Minimum direct gap of Ba2TaBiO6 (C2/m) as a function of strain along [100] under uniaxial stress

Goal: find the strain along [100] under uniaxial stress at which Ba2TaBiO6 (C2/m) has a minimum direct gap of 2.46 eV, within 0.01 eV. We use PBEsol calculations in VASP. Values are available at -1, 0, +1 and +2 %. Other settings have no entries.

Run 1 is at 0 %. The result is 2.42 eV. This is too low. One run does not show which way to go, so a second run is made at -1 %. It gives 2.38 eV. By a straight line through the last two points, the target lies at about +1.0 %. Nearest setting: +1 %. Result: 2.46 eV. This is within the tolerance. The search ends here.